Let's find a crystal among 10 crystals that contain lead whose maximum zone-centre phonon frequency without LO shift is 363 cm⁻¹, within 20 cm⁻¹. We run UPET with PET-MAD-S 1.6+D3(BJ) on one candidate at a time.

Each candidate's mean nearest-neighbour distance is already known from earlier calculations, and the table collects them:

```
candidate         structure  mean nearest-neighbour distance (Å)
Ba2HfPbO6            P4/mmm                                 2.26
MgPbSe2                P3m1                                 2.66
Ba2SnPbO6             Fm-3m                                 2.24
SnPbP2                  R3m                                 2.56
Ru4Ge3Pb                 R3                                 2.48
SrPbAsBr               Pmm2                                 2.85
SrPbCl4              P4/nmm                                 2.82
CsPbI3     cubic perovskite                                 3.41
Si4GePbN8             F-43m                                 1.89
HgPbSe2                P3m1                                 2.73
```

Among crystals that contain lead, earlier results show that a larger mean nearest-neighbour distance mostly comes with a lower maximum zone-centre phonon frequency without LO shift. This guides which candidate we try next. We start with Ba2HfPbO6, and its maximum zone-centre phonon frequency without LO shift comes out as 709 cm⁻¹. The result exceeds the target. The next choice, HgPbSe2, has a larger mean nearest-neighbour distance of 2.73 Å and gives 172 cm⁻¹. From the last two results, a straight line says we need a mean nearest-neighbour distance of roughly 2.56 Å. Among the remaining crystals, SnPbP2 is nearest with 2.56 Å. Its result is 372 cm⁻¹. This is the crystal we were looking for, so the search ends here.